The pressure needed for a target density in SrLi2SnS4 (I-42m)

For SrLi2SnS4 (I-42m) we search for the pressure that gives a density of 3.419 g/cm³ within 0.010 g/cm³. Each run is a PET-OMat-S calculation in UPET. Runs are possible only at 0, 1, 2 and 3 GPa.

Our first setting is 0 GPa. It gives 3.179 g/cm³. The value so far is too low. Since pressure raises the density, the next setting to try is 2 GPa, which gives 3.341 g/cm³. A straight line through the last two runs reaches the target at about 3.0 GPa. The nearest setting we can use is 3 GPa, and it gives 3.413 g/cm³. That meets the target: at 3 GPa the result is 3.413 g/cm³, after three runs in total.